**Finding the pressure at which Ge2SnAs (Pmm2) reaches a target lattice parameter b**

Question: at which pressure does the lattice parameter b of Ge2SnAs (Pmm2) reach 5.257 Å, within 0.010 Å? Calculations with PBEsol in GPAW answer it. Runs are possible only at 0, 2, 4 and 8 GPa.

At 0 GPa, the first result is 5.383 Å. The value so far is too high. Since pressure usually shortens the lattice parameters, the next run uses 4 GPa. It gives 5.301 Å. A straight line through the last two runs reaches the target near 6.1 GPa. The nearest available setting is 8 GPa, which gives 5.229 Å. The search ends without a match. The target of 5.257 Å lies between the results for 4 GPa and 8 GPa, two neighbouring settings, yet both miss by more than the tolerance. 8 GPa comes closest and gives 5.229 Å. Linear interpolation puts the target at about 6.4 GPa.